# A worked example: screening crystals of space group R3m that contain phosphorus by mean nearest-neighbour distance

Among 11 crystals of space group R3m that contain phosphorus, we look for one whose mean nearest-neighbour distance comes to 2.4314 Å, allowing 0.0030 Å either way. We calculate the mean nearest-neighbour distance with AM05 in SIESTA, one crystal at a time.

The following table gives the mean atomic mass of each candidate. These values are known before the search begins.

| candidate | mean atomic mass (u) |
|---|---|
| ZnSiBiP | 83.4 |
| FePO3 | 27.0 |
| GaInAsP | 72.6 |
| GaInP2 | 61.6 |
| AlGa4As2P3 | 54.9 |
| Ga4SbAs2P3 | 64.3 |
| Al2GaInP4 | 45.3 |
| Al2Ga3As2P3 | 50.6 |
| AlGa3SbP3 | 56.4 |
| Ga5AsP4 | 54.7 |
| K4HgAsP | 66.1 |

When we choose among the candidates, a pattern from earlier results helps. In crystals of space group R3m that contain phosphorus, those with a higher mean atomic mass mostly also have a larger mean nearest-neighbour distance. We start with Al2Ga3As2P3, whose mean nearest-neighbour distance comes out as 2.3954 Å. Since the value is too low, a crystal with a higher mean atomic mass is chosen next. This is Ga5AsP4, with 54.7 u, and it gives 2.3796 Å. This is further from the target than before, which the rule of thumb did not predict for Ga5AsP4. Clearly, other things besides the mean atomic mass play a part. We keep searching. Since the value is too low, a crystal with a higher mean atomic mass is chosen next. This is AlGa3SbP3, with 56.4 u, and it gives 2.4043 Å. Too low. So the next pick has a higher mean atomic mass. GaInP2, with 61.6 u, gives 2.4225 Å. Joining the last two results with a straight line points to a mean atomic mass near 64.1 u. We choose Ga4SbAs2P3, whose mean atomic mass of 64.3 u is closest, and get 2.4308 Å. This lies close enough to 2.4314 Å, so the search ends with this crystal after five runs.